Setting the band gap of CO2 (Pbcn) by adjusting the pressure

The aim of this search is to find the pressure at which the band gap of CO2 (Pbcn) reaches 11.659 eV, within 0.010 eV. The question is answered with DD-r2SCANH calculations in VASP. The crystal structures used here had been relaxed beforehand with HSE06+D3. The calculations are possible at the settings 0, 1.5, 3 and 4.5 GPa and at no others.

The search begins at 1.5 GPa, where the result is 11.793 eV. With the value above the target and only one run available, it is not clear in which direction to proceed, so the setting is tried at 3 GPa as well. This gives 11.694 eV. The last step went in the right direction but not far enough, so the next run is made further on, at 4.5 GPa. It gives 11.628 eV. The target of 11.659 eV lies between the results for 3 GPa and 4.5 GPa, which are neighbouring settings, yet neither result falls within the tolerance. The closest is 4.5 GPa, with 11.628 eV. A straight line between the two results reaches the target at about 3.8 GPa.